### Candidates among films with (101) faces with a prescribed work function

We sought, among 15 films with (101) faces, one with a work function of 5.3 eV, within 0.1 eV. The work function was calculated for one candidate at a time, using PBE in Quantum ESPRESSO 7.5. Earlier calculations provide the mean nearest-neighbour distance for every candidate, as given below.

| candidate | crystal structure | film | mean nearest-neighbour distance (Å) |
|---|---|---|---|
| SiGePb4(101) | P4/mmm | 8.3 Å | 3.00 |
| AgAu(101) | P4/mmm | 7.2 Å | 2.92 |
| Ti2Ag(101) | I4/mmm | 11.4 Å | 2.78 |
| CuO(101) | P4_2/mmc | 7.7 Å | 1.88 |
| Tl2Au(101) | I4/mcm | 11.4 Å | 2.97 |
| HfNbO4(101) | P4/mmm | 5.8 Å | 2.11 |
| Zn2AlNi3(101) | P4/mmm | 8.0 Å | 2.45 |
| MoGe2(101) | I4/mmm | 9.3 Å | 2.65 |
| Ca3Cu2Cl2O4(101) | I4/mmm | 7.6 Å | 2.21 |
| WMo2N3(101) | – | 8 Å, W at the surface | 1.96 |
| SrCo2As2(101) | I4/mmm | 7.5 Å | 2.46 |
| In2Ni(101) | I4/mcm | 6.3 Å | 2.62 |
| YCo2B2(101) | I4/mmm | 13.3 Å | 2.14 |
| PtSi4(101) | P4/nbm | 5.4 Å | 2.41 |
| CoNiSi4(101) | P4/mmm | 6.2 Å | 2.29 |

For films with (101) faces, earlier results indicate that the work function is mostly smaller where the mean nearest-neighbour distance is larger. This served as a guide in the search. With SiGePb4(101) as the first candidate, the work function is 3.7 eV. The result falls short of the target. Moving to a smaller mean nearest-neighbour distance, we calculated YCo2B2(101) (2.14 Å) and obtained 4.8 eV. Next, CuO(101) was chosen for its smaller mean nearest-neighbour distance of 1.88 Å, since the previous value was too low. It yields 5.4 eV. Since its value matches the target of 5.3 eV within the tolerance, this crystal is the one that was looked for.